The task: find one of 17 crystals that contain oxygen whose minimum direct gap is 0.435 eV, within 0.100 eV. We calculate candidates one by one with PBE in GPAW 26.7.0. The table below shows the mean nearest-neighbour distance for each candidate, taken from earlier calculations.

```
candidate           mean nearest-neighbour distance (Å)
HfTiGe2O8 (I-4)                                   1.851
LaCuSO (P-6m2)                                    2.321
LaMgTlMoO6 (F-43m)                                2.124
VAlCd4O8 (P2/m)                                   2.016
Y2TeO2 (I4/mmm)                                   2.484
Zr3GeO8 (I-42m)                                   1.962
SrTi2SnO6 (Fm-3m)                                 2.136
CeO2 (I4_1/amd)                                   2.250
KNaNb2O6 (R3m)                                    2.034
BaNaTiBiO6 (F-43m)                                2.176
KLiTa2O6 (R32)                                    2.096
Bi4PIO4 (C2/m)                                    2.425
HfTiSn2O6 (Pmm2)                                  2.014
KNbO3 (R3m)                                       2.059
LaYAl2O6 (R32)                                    2.006
NaScHf2O6 (I-42m)                                 2.153
Ba2TiSnO6 (Amm2)                                  2.143
```

Earlier results for crystals that contain oxygen show that those with a larger mean nearest-neighbour distance mostly have a smaller minimum direct gap. We use this to guide the choice.

1. Ba2TiSnO6 goes first. It gives 2.449 eV.
2. This is too high. So we pick a crystal with a larger mean nearest-neighbour distance: Bi4PIO4, with 2.425 Å. It gives 0.439 eV.

This is within the tolerance of the target, and the search stops after two runs.